Which of 11 crystals of space group P6_3/mmc has a minimum direct gap of 5.8 eV, within 0.1 eV? I worked through them one at a time with G0W0@LDA calculations in ABINIT. I took the crystal structures from an earlier relaxation with PBE and did not relax them again.

These are the candidates and their mean atomic mass, which I already had.

<table>
<tr><th>candidate</th><th>mean atomic mass (u)</th></tr>
<tr><td>Si</td><td>28.1</td></tr>
<tr><td>LiGaC</td><td>29.6</td></tr>
<tr><td>Na2S</td><td>26.0</td></tr>
<tr><td>MgO</td><td>20.2</td></tr>
<tr><td>ScN</td><td>29.5</td></tr>
<tr><td>PbS</td><td>119.6</td></tr>
<tr><td>NaLiO</td><td>15.3</td></tr>
<tr><td>BaS</td><td>84.7</td></tr>
<tr><td>C</td><td>12.0</td></tr>
<tr><td>AlN</td><td>20.5</td></tr>
<tr><td>GaN</td><td>41.9</td></tr>
</table>

In earlier results for crystals of space group P6_3/mmc, the ones with a higher mean atomic mass mostly had a smaller minimum direct gap, which is what I used here.

1. First I calculated GaN and got 2.2 eV.
2. The value is too low, so C is tried next for its lower mean atomic mass of 12.0 u. It gives 6.8 eV.
3. A straight line through the last two results puts the target at a mean atomic mass of about 18.5 u. Of the candidates left, MgO comes nearest with 20.2 u, and it gives 5.8 eV.

So this crystal is the answer, after three runs.